The aim was to find which of 11 sheets that contain indium had a band gap of 1.79 eV, within 0.07 eV. The band gap was calculated with PBE+D3(BJ) in the unnamed plane-wave code for one candidate at a time.

Previously calculated values of the mean nearest-neighbour distance for the candidates were as follows.

```
candidate                  form  mean nearest-neighbour distance (Å)
In2Te3                 2 layers                                2.935
In2Se3             single layer                                2.613
GaIn3Se3S              3 layers                                2.542
ScInTe3            single layer                                2.881
In2TeSe                3 layers                                2.754
GaInTeS     parallel, S over Ga                                2.600
In3TeSeS               2 layers                                2.644
InBiTe3            single layer                                2.986
InBi4SbTe9             2 layers                                3.038
InS                    3 layers                                2.559
Ga3InSe4           single layer                                2.491
```

For sheets that contain indium, previous results indicated that the mean nearest-neighbour distance and the band gap mostly moved in opposite directions, those with a larger mean nearest-neighbour distance having a smaller band gap. This informed the selection. Starting with GaInTeS, the calculation gave 1.00 eV. To raise the result, a candidate with a smaller mean nearest-neighbour distance was selected, namely Ga3InSe4 (2.491 Å). It gave 1.82 eV. This result identified the crystal that had been sought, after two runs.